This section searches 9 crystals of space group Cmc2_1 that contain oxygen for one with a minimum direct gap of 1.331 eV, to within 0.090 eV. Candidates are calculated one at a time with PBE in Quantum ESPRESSO.

The volume per atom of each candidate, known from earlier calculations, is listed in the table below.

| candidate | volume per atom (Å³) |
|---|---|
| Sc2ZrSiO7 | 11.516 |
| Sc2ZrGeO7 | 12.187 |
| Si2N2O | 12.185 |
| Si2P2O | 18.969 |
| TaAlO4 | 12.254 |
| Sc2ZrHfO7 | 13.304 |
| LaTaO4 | 14.045 |
| Rb2PbO3 | 21.320 |
| Si2As2O | 20.997 |

Among crystals of space group Cmc2_1 that contain oxygen, earlier results show that those with a larger volume per atom mostly have a smaller minimum direct gap. This trend guided the choice of candidates.

1. The first candidate is Sc2ZrHfO7, and its minimum direct gap comes out as 3.109 eV.
2. This is too high, so a crystal with a larger volume per atom is tried next: Si2As2O, whose volume per atom is 20.997 Å³. It gives 1.427 eV.
3. Since the result lies above the target, the next candidate should have a larger volume per atom. This is Rb2PbO3, with 21.320 Å³, and its calculation gives 1.312 eV.

Since this lies within the tolerance, the crystal in question is the one sought, and the search stops after three runs.